The aim here is to identify, among 17 crystals of space group R3m, a crystal whose effective electron mass equals 0.16 mₑ within 0.02 mₑ. Candidates are calculated one after another with rev-vdW-DF2 in CP2K. Earlier calculations provide the minimum direct gap for every candidate, as given in the following table.

```
candidate   minimum direct gap (eV)
Al7Sb3As4                     0.523
HgPb4Te4Se                    0.753
MoSeS                         1.585
GeSnTeSe                      0.403
Al5As3P2                      2.051
Ge4SnTe4S                     0.624
AlIn4P5                       0.670
ScGeBiTe4                     0.834
GeBiSbTe4                     0.408
Hf2GeN4                       0.623
ZnPb3Se3S                     1.293
SiGeP2                        1.561
LuGaO3                        1.202
SiSnP2                        1.244
Si3Ge7                        0.309
ScAlO3                        4.405
ScGaO3                        1.914
```

Previous results for crystals of space group R3m indicate that the effective electron mass is mostly larger where the minimum direct gap is larger. This relation informs the selection.

The first candidate is HgPb4Te4Se, for which the effective electron mass comes out as 0.22 mₑ.

To lower the result, the search moves to a smaller minimum direct gap, selecting Hf2GeN4 (0.623 eV). The value obtained is 0.16 mₑ.

This identifies the crystal sought, and the search concludes after two runs.